# Finding a crystal with a wanted maximum zone-centre phonon frequency without LO shift among crystals of four elements

We want to find, among 12 crystals of four elements, one with a maximum zone-centre phonon frequency without LO shift of 185.4 cm⁻¹ give or take 20.0 cm⁻¹. Each candidate is calculated in turn using SIESTA with vdW-DF-cx. The following table gives the mean atomic mass of each candidate, known before the search starts.

| candidate | structure | mean atomic mass (u) |
|---|---|---|
| LiMgAuSn | F-43m | 87 |
| MgZnSeS | P3m1 | 50 |
| GeSb2Te3Se | R3m | 111 |
| GaIn3Sb2As2 | R3m | 101 |
| KAlNCl | R3m | 29 |
| ZrNbCN | P4/mmm | 53 |
| ScGaCu2O4 | P-3m1 | 38 |
| LaBiS2O | P4/nmm | 86 |
| V3Cu2TeS6 | P-62m | 50 |
| BaHf2PbO6 | Amm2 | 80 |
| KLaSn2O6 | P4/mmm | 51 |
| LiHfAlPd | F-43m | 80 |

The search draws on a trend seen in earlier results for crystals of four elements: a higher mean atomic mass mostly comes with a lower maximum zone-centre phonon frequency without LO shift. We start with LiHfAlPd, which gives 426.9 cm⁻¹. The result is above the target. Next is GeSb2Te3Se, whose mean atomic mass is higher at 111 u, and it comes out at 181.0 cm⁻¹. This crystal meets the target within the tolerance. The search took two runs in total.